Crystals that contain germanium: selection by mean nearest-neighbour distance

Calculations with LDA in VASP are made for one candidate after another, to find which of 10 crystals that contain germanium has a mean nearest-neighbour distance of 1.97 Å within 0.03 Å.

Known values of the mean atomic mass for the candidates are as follows.

| candidate | mean atomic mass (u) |
|---|---|
| Nb2MnGe (Ama2) | 78.3 |
| ZrCoGe2 (P4/nmm) | 73.9 |
| GeSnTe2 (P4/mmm) | 111.6 |
| W2Ge3 (I4/mmm) | 117.1 |
| TiNi2PdGe4 (Pm) | 70.3 |
| SiGeO4 (I-4m2) | 27.5 |
| SrGaGeH (P3m1) | 57.7 |
| GeSnSe4 (P2_1/c) | 84.5 |
| Co2Pt2Si3Ge (Pm) | 83.1 |
| PtGe (Pnma) | 133.9 |

For crystals that contain germanium, previous results indicate that the mean nearest-neighbour distance is mostly larger where the mean atomic mass is higher. Candidates are chosen accordingly. For the first candidate, Co2Pt2Si3Ge, the mean nearest-neighbour distance is found to be 2.31 Å. The value lies above the target. The next candidate has a lower mean atomic mass: SrGaGeH, at 57.7 u, which gives 2.09 Å. This is too high, so a crystal with a lower mean atomic mass is taken next: SiGeO4, whose mean atomic mass is 27.5 u. It gives 1.79 Å. The search ends here without a match. On the results so far and the rule guiding the search, the sought crystal should have a mean atomic mass between 27.5 u and 57.7 u, but none of the untried candidates falls in that range. The nearest result was that of SrGaGeH, at 2.09 Å.